The target is a lattice parameter c of 12.6468 Å for CoPd (R-3m), with a tolerance of 0.0009 Å. We vary the pressure and calculate each setting with MEAM in LAMMPS. We can run the calculation at 0, 1.5, 3, 4.5 and 6 GPa, and at no other setting.

A first run at 0 GPa yields 12.6590 Å. The result so far is too high, and pressure usually shortens the lattice parameters. On that basis the search continues with 1.5 GPa, which returns 12.6540 Å. A straight line through the last two runs reaches the target at about 3.7 GPa. The nearest available setting is 3 GPa, which gives 12.6495 Å. From the last two runs, a linear estimate gives about 3.9 GPa. At 4.5 GPa, the nearest available setting, the result is 12.6448 Å. Between the neighbouring settings 3 GPa and 4.5 GPa the result crosses the target of 12.6468 Å, but neither run is within the tolerance. We therefore report the closer one, 4.5 GPa, with 12.6448 Å. A straight line through the two results suggests the target lies at about 3.9 GPa.